Crystals that contain sulfur screened by band gap

Which of 13 crystals that contain sulfur has a band gap of 2.282 eV, within 0.090 eV? Candidates are calculated one by one with PBE in GPAW 26.7.0.

Known from earlier calculations, the formation energy values of the candidates are as follows.

| candidate | formation energy (eV/atom) |
|---|---|
| Pb6S5O (C2/m) | −0.57 |
| ZrMoS5 (Pm) | −0.60 |
| CuSbS2 (Pnma) | −0.26 |
| Na8SeS3 (Pm-3m) | −1.08 |
| Nb2S5 (Pbam) | −0.66 |
| Cd6Te5S (Cm) | −0.47 |
| WMoS6 (P4mm) | −0.10 |
| Co3S4 (Fd-3m) | −0.45 |
| Zn6TeS5 (Cm) | −0.72 |
| Li4SeS (R-3m) | −1.30 |
| ZnCd3S4 (Cm) | −0.69 |
| Ta2S5 (Cmmm) | −0.64 |
| Na2Ga2SeS3 (Pm) | −0.55 |

For crystals that contain sulfur, a higher formation energy has mostly come with a smaller band gap in earlier results, and the choice uses this. First up: Co3S4. Result: 0.000 eV. Too low. A crystal with a lower formation energy comes next: Na8SeS3, at −1.08 eV/atom. It gives 2.317 eV. With this result, the crystal sought is identified.